Calculations with BLYP in the unnamed plane-wave code are used to find the volume per atom at which the band gap of CdTe (zinc blende) comes to 0.78 eV, within 0.03 eV. The available runs cover 30.947, 32.264, 32.922, 34.897, 37.118 and 38.665 Å³ and nothing in between.

Starting from 37.118 Å³, the calculation gives 0.40 eV.

That is too low, and a single run does not show which way to go, so a second run follows at 34.897 Å³. It gives 0.59 eV.

Drawing a straight line through the last two points puts the target near 32.68 Å³. The closest setting we can use is 32.922 Å³, and it yields 0.78 eV.

This result falls inside the tolerance, and the search stops here.